# Matching a required band gap across crystals that contain aluminium

Among 11 crystals that contain aluminium, the crystal with a band gap of 0.46 eV, within 0.10 eV, was searched for by calculating candidates individually with r2SCAN in VASP. The geometries were taken from earlier relaxations performed with PBE.

The mean atomic mass of every candidate is known in advance and is given in the following table.

\begin{tabular}{lrr}
\hline
candidate & structure & mean atomic mass (u) \\
\hline
Al4GaSbAs4 & R3m & 60 \\
La2AlAg5 & R-3m & 106 \\
Al5In4Ni6 & R3 & 63 \\
Al3SbAsP & Cm & 51 \\
Al3Ga3As5N & Pmm2 & 57 \\
ZrAl2PbO6 & R32 & 45 \\
TaAl2Pt & I4/mmm & 107 \\
TaMnAlCo & F-43m & 80 \\
Al4GaP5 & I-4m2 & 33 \\
Rb2Al2SO3 & R-3m & 38 \\
NbAl6Mo & P-6m2 & 44 \\
\hline
\end{tabular}

Among crystals that contain aluminium, earlier results show that a higher mean atomic mass generally goes with a smaller band gap. This trend guided the choice of candidates. We began with Al3Ga3As5N, for which the band gap was calculated to be 0.81 eV. The result lies above the target. The next candidate, Al5In4Ni6, has a higher mean atomic mass (63 u) and gave 0.00 eV. Linear estimation from the two most recent results points to a mean atomic mass of about 60 u. Among the remaining crystals, Al4GaSbAs4, with 60 u, is closest and gave 0.52 eV. As the value lies within the tolerance, this is the crystal sought, found after three runs.